The question is at which shear strain between [110] and [001] the mean nearest-neighbour distance of Si7C (P-43m) reaches 2.1144 Å, within 0.0006 Å. I answered it with PBEsol calculations in VASP. The available settings for runs are 0, +1.8, +3.6 and +5.4 %, and no others.

The first setting is +1.8 %. The result is 2.1180 Å.

Too high. One point does not tell which way to move, so the next run is at +3.6 % and gives 2.1142 Å.

This meets the target of 2.1144 Å within the tolerance, and the search stops after two runs.

Interpolated between the runs, the value 2.1144 Å falls at about +3.51 %.